Searching crystals that contain scandium for a given maximum zone-centre phonon frequency without LO shift

Take 11 crystals that contain scandium. We're looking for a maximum zone-centre phonon frequency without LO shift of 285 cm⁻¹, to within 20 cm⁻¹. We compute one candidate at a time, with PBEsol in VASP 6.6.1. Earlier calculations gave the mean nearest-neighbour distance for every candidate. The table lists them.

```
candidate   structure  mean nearest-neighbour distance (Å)
Sc3Ga2InN6       P3m1                               2.0220
Sc5AlN6         P-6m2                               2.0995
Sc5AlN6          P31m                               2.0506
Ca2ScTaO6      P4/mmm                               2.1017
ScNbC2         P4/mmm                               2.2326
ScGaPt2       Heusler                               2.7403
ScAl2GaO6          R3                               1.8995
Ba2ScTaO6      P4/mmm                               2.1832
YScGa2N4         P4mm                               2.0293
Sc2InN3        I4/mmm                               2.2172
LaScIn2O6       P-6m2                               2.1678
```

Earlier results for crystals that contain scandium show a pattern. Those with a larger mean nearest-neighbour distance mostly have a lower maximum zone-centre phonon frequency without LO shift. We use that to pick the next candidate.

For Sc5AlN6 (P31m), the maximum zone-centre phonon frequency without LO shift is 662 cm⁻¹. That's our starting point.

That's above the target. We go for a larger mean nearest-neighbour distance: ScGaPt2, with 2.7403 Å. Result: 247 cm⁻¹.

Too low. So next we want a smaller mean nearest-neighbour distance. That's ScNbC2, at 2.2326 Å. It gives 618 cm⁻¹.

So the search ends without a match. From what we have seen, and from the rule we used, the right crystal would have its mean nearest-neighbour distance between 2.2326 Å and 2.7403 Å. No remaining candidate has that. The closest was ScGaPt2, with 247 cm⁻¹.